Out of 11 crystals of space group Imm2 that contain selenium, I looked for one with a formation energy of −0.314 eV/atom, within 0.040 eV/atom. Each candidate was calculated in turn using PBE in SIESTA. The following table shows the mean nearest-neighbour distance of each candidate, which was obtained in earlier calculations.

```json
[
  {"candidate": "Cd2Hg3Te4Se", "mean nearest-neighbour distance (Å)": 2.78},
  {"candidate": "Mg5TeSe3S", "mean nearest-neighbour distance (Å)": 2.61},
  {"candidate": "Zn5SeS4", "mean nearest-neighbour distance (Å)": 2.38},
  {"candidate": "Cd5SeS4", "mean nearest-neighbour distance (Å)": 2.58},
  {"candidate": "Zn5TeSe3S", "mean nearest-neighbour distance (Å)": 2.47},
  {"candidate": "Cd3TeSeS", "mean nearest-neighbour distance (Å)": 2.68},
  {"candidate": "GeBi2Te3Se", "mean nearest-neighbour distance (Å)": 2.87},
  {"candidate": "GeSb2Te3Se", "mean nearest-neighbour distance (Å)": 2.82},
  {"candidate": "Mg3Pb2SeS4", "mean nearest-neighbour distance (Å)": 2.62},
  {"candidate": "SnPb4Te4Se", "mean nearest-neighbour distance (Å)": 3.20},
  {"candidate": "Zn2Hg3Te4Se", "mean nearest-neighbour distance (Å)": 2.68}
]
```

In earlier results for crystals of space group Imm2 that contain selenium, the mean nearest-neighbour distance and the formation energy mostly rise together, with a larger mean nearest-neighbour distance going with a higher formation energy, and this guided the choice.

The first candidate is Mg3Pb2SeS4, and its formation energy comes out as −0.984 eV/atom. As this is too low, a crystal with a larger mean nearest-neighbour distance was needed, and GeBi2Te3Se, at 2.87 Å, gives −0.095 eV/atom. The last two results give a linear estimate of about 2.81 Å for the mean nearest-neighbour distance. Among those left, GeSb2Te3Se comes nearest at 2.82 Å, and its result is −0.054 eV/atom. This is further from the target than before, despite the mean nearest-neighbour distance of GeSb2Te3Se, so the mean nearest-neighbour distance alone cannot guide the search. I carried on nonetheless. Since the result is too high, I moved to Cd3TeSeS, whose mean nearest-neighbour distance is smaller at 2.68 Å, and this gives −0.552 eV/atom. Based on a straight line through the last two results, the mean nearest-neighbour distance needed is about 2.75 Å. The closest remaining candidate is Cd2Hg3Te4Se (2.78 Å), giving −0.301 eV/atom. As this falls within the tolerance, this crystal is the one sought, and no further crystals were examined.